Target: a refractive index at 193 nm of 0.9, within 0.1, among 9 crystals of space group P4_2/mnm. Candidates are calculated one at a time with PBEsol in VASP. Band gap from earlier calculations, by candidate:

| candidate | band gap (eV) |
|---|---|
| NaO | 2.2 |
| BeO | 7.1 |
| In3Fe | 0.2 |
| BeS | 3.1 |
| Ta2ZnO6 | 2.8 |
| In3Os | 0.4 |
| KO | 1.8 |
| Ta2PdO6 | 0.0 |
| LiO | 3.1 |

Among crystals of space group P4_2/mnm, a larger band gap mostly goes with a higher refractive index at 193 nm, according to earlier results. The search uses this. Candidate 1, KO: refractive index at 193 nm 1.7. Too high. Next is In3Fe, with the smaller band gap of 0.2 eV, giving 0.6. The last two results, joined by a straight line, place the target near a band gap of 0.6 eV. In3Os, with 0.4 eV, is closest of those left. Result: 0.9. This is the crystal that was sought. The search ends.